Finding the biaxial strain in the (010) plane at which Cs4VGaAs4 (I222) reaches a target density

For Cs4VGaAs4 (I222), which biaxial strain in the (010) plane brings the density to 4.627 g/cm³? We accept a result within 0.009 g/cm³. Calculations are done with PBEsol, using VASP. The setting is limited to a fixed set. It can take -3.6, -2.4, -1.2 and 0 %, and nothing in between.

At -1.2 %, the first run gives 4.600 g/cm³. The current result is too low. We know that stretching a crystal usually lowers its density. So we move to -2.4 %. The result there is 4.645 g/cm³. No setting meets the target. -2.4 % and -1.2 % are neighbours, and 4.627 g/cm³ lies between their results. Neither result is within the tolerance. The closest is -2.4 %, with 4.645 g/cm³. A straight line between the two results reaches 4.627 g/cm³ at about -1.9 %.